Among 14 crystals of three elements, one with a formation energy of -1.5940 eV/atom, within 0.1000 eV/atom, was searched for by calculating candidates one by one with PBE in VASP 6.6.1. The mean atomic mass of each candidate is already known and listed below.

| candidate | structure | mean atomic mass (u) |
|---|---|---|
| Ni2Cu3Ag3 | P-6m2 | 79.0 |
| Cu2PBr | R3m | 59.5 |
| Ti2CuAg | P4mm | 66.8 |
| SrCdP | P-6m2 | 77.0 |
| MgAl2As2 | R-3m | 45.6 |
| BaTiS3 | Amm2 | 56.3 |
| ScAlO3 | P3m1 | 24.0 |
| Tl2Fe2As | Fmm2 | 119.1 |
| In3Sb2As | Cmc2_1 | 110.5 |
| Er2Ni17B3 | R-3m | 62.0 |
| MgHf2O5 | Cmcm | 57.7 |
| Sc5Al2N7 | C2/m | 26.9 |
| ZrSi4Ge5 | I-4m2 | 56.7 |
| FeNi3B3 | Cc | 37.8 |

Guided by earlier results for crystals of three elements, candidates were chosen on the basis that a higher mean atomic mass mostly goes with a higher formation energy among them. The first candidate, MgAl2As2, gives a formation energy of -0.3632 eV/atom. Next, ScAlO3 was chosen for its lower mean atomic mass of 24.0 u, since the previous value was too high. It yields -3.1238 eV/atom. Following the linear estimate of about 36.0 u for the mean atomic mass, the next candidate was FeNi3B3 (37.8 u), which yields -0.2522 eV/atom. Assuming a linear relation between the last two points, the target corresponds to a mean atomic mass of roughly 31.4 u. Among the candidates left, Sc5Al2N7 is closest at 26.9 u, and it yields -1.6374 eV/atom. No other candidates were needed, because this crystal meets the target of -1.5940 eV/atom within the tolerance.